We want the pressure at which the volume per atom of GaAlN2 (Pmn2_1) comes to 10.940 Å³, give or take 0.020 Å³. Calculations with TPSS in VASP should tell us. The settings available for runs are 0, 2, 4 and 6 GPa, and only those.

The first run, at 0 GPa, gives 11.063 Å³. So far the result is too high. We know that pressure lowers the volume per atom, so that points to 4 GPa as the next setting. It gives 10.848 Å³. A linear estimate from the last two points puts the target near 2.3 GPa, so we run the closest setting, 2 GPa, and get 10.954 Å³. Good enough: it is inside the tolerance band around 10.940 Å³, so no further runs are needed.

For reference, here are all the runs described above, in the order they were made:

| pressure (GPa) | volume per atom (Å³) |
|---|---|
| 0 | 11.063 |
| 4 | 10.848 |
| 2 | 10.954 |